I had 11 crystals that contain bromine and wanted one with a minimum direct gap of 2.6 eV, give or take 0.2 eV. Using HSE06 in VASP, I calculated the minimum direct gap for one candidate after another. I used crystal structures that had already been relaxed with PBE. For every candidate, the mean atomic mass is already known:

```
candidate    structure  mean atomic mass (u)
Cs2Sn2I3Br3       Pmmm                112.37
NaScPBr            R3m                 44.71
Mg2PBr            P3m1                 39.87
Na3BrCl2         P-6m2                 36.63
LiAg3Br4          C2/m                 81.27
BaYbPBr            R3m                105.31
K6BrCl5           P2/m                 40.98
CuBiBr4           Cmmm                 98.69
Na6IBrO2        P4/mmm                 37.67
Cs2Ge2I3Br3       Pmmm                103.15
SrBiBrO2          Cmcm                 81.70
```

In earlier results for crystals that contain bromine, a higher mean atomic mass is mostly paired with a smaller minimum direct gap. I used that pattern to decide which candidate to try.

I began with Cs2Ge2I3Br3 and got 1.1 eV.

Since the value is too low, I chose LiAg3Br4, with a mean atomic mass of 81.27 u, which is lower. The result is 2.6 eV.

This crystal fits the target of 2.6 eV, and I stopped there after two runs.